We vary the biaxial strain in the (111) plane for Fe3RhN (Pm-3m). The goal is a mean nearest-neighbour distance of 2.001 Å, within 0.001 Å. The calculations use LDA in Quantum ESPRESSO. Settings in between cannot be run. The allowed settings are -1.6, -0.8, 0, +0.8 and +1.6 %.

The first setting tried is 0 %. It yields 2.010 Å. The last result was too high. The next step follows from the fact that stretching a crystal usually moves its atoms apart. We therefore try -0.8 %. The run gives 2.001 Å. This result matches 2.001 Å within the tolerance. So the search is complete.